**Al3In4As4P3 (R3m): finding the biaxial strain in the (0001) plane that gives a chosen in-plane stress**

For Al3In4As4P3 (R3m), the in-plane stress depends on the biaxial strain in the (0001) plane. Runs with PET-OMat-S in UPET are used to find where it equals −0.6 GPa, within 0.1 GPa. Calculations can be run only at the settings -1, -0.5, +0.5 and +1 %.

The search starts at −1 %, where the value is −1.3 GPa. The value so far is too low. It is known that more stretching needs more tensile stress. The next setting is therefore +0.5 %, on the side this points to. It gives 0.6 GPa.

A straight line through the last two runs reaches the target at about −0.45 %. The nearest available setting is −0.5 %, and it gives −0.7 GPa. The tolerance is satisfied. The search therefore ends.

The runs discussed so far are summarised in the table below, in the sequence in which they were performed.

| strain (%) | in-plane stress (GPa) |
|---|---|
| −1 | −1.3 |
| 0.5 | 0.6 |
| −0.5 | −0.7 |